Crystals that contain aluminium: selection by elastic constant C11

This section searches 10 crystals that contain aluminium for one with an elastic constant C11 of 147.86 GPa to within 8.00 GPa, calculating the elastic constant C11 of each candidate in turn with PET-MAD-S 1.6 in UPET.

For each candidate, the volume per atom from earlier calculations is as follows.

```
candidate,volume per atom (Å³)
Al2GaAs3 (P3m1),22.88
AlCuTe2 (R3m),27.53
AlPd2Ir2As (P4mm),15.61
Al5As2P3 (I-4m2),21.45
Al2Se3 (R-3c),20.57
AlIn2SbAs2 (I-4m2),28.39
Ti2Al12WMo (I4/mmm),15.10
AlInSbAs (P3m1),28.92
Y2AlAs3 (P-6m2),23.11
V6AlSiC4 (P-6m2),10.68
```

The selection uses a trend seen in earlier results for crystals that contain aluminium: a larger volume per atom mostly comes with a lower elastic constant C11.

The first candidate is Ti2Al12WMo. Its elastic constant C11 comes out as 292.11 GPa.

Too high. Moving to a larger volume per atom, Y2AlAs3 (23.11 Å³) is calculated next and gives 137.99 GPa.

By a linear estimate, the target corresponds to a volume per atom of roughly 22.60 Å³. Of those left, Al2GaAs3, at 22.88 Å³, is the closest and yields 128.04 GPa.

With Al2GaAs3, the result moved away from the target instead of toward it. The volume per atom alone does not decide, and the search is continued. Since the result falls short of the target, the search turns to Al5As2P3, whose volume per atom is smaller, at 21.45 Å³. Its result is 141.38 GPa.

This is within the tolerance of the target, so this crystal is the one sought.